Finding the biaxial strain in the (001) plane that gives BaPtSi3 (I4mm) the wanted volume per atom

At which biaxial strain in the (001) plane does the volume per atom of BaPtSi3 (I4mm) reach 18.4 Å³, within 0.1 Å³? I answer this question with PBEsol calculations in the unnamed code. The settings at which I am able to carry out runs are -4.5, -3, -1.5 and 0 %.

My first run is at -4.5 %. The result is 18.1 Å³.

My result is too low at this point. Since stretching a crystal usually gives it more volume, the next setting should be -3 %. It gives 18.4 Å³.

With this I have reached 18.4 Å³ within the tolerance, after two runs in all.